We vary the biaxial strain in the (0001) plane for Fe3Co3Si2 (R3m). The goal is a density of 7.988 g/cm³, within 0.010 g/cm³. The calculations use LDA in VASP 6.6.1. The calculations can be done only at -1, -0.5, 0, +0.5 and +1 %.

We begin with 0 %. This gives 8.047 g/cm³. Our value is too high. It is known that stretching a crystal usually lowers its density. This points to +0.5 % as the next setting. With +0.5 %, the value is 7.993 g/cm³. The value lies within the tolerance. We stop after two runs.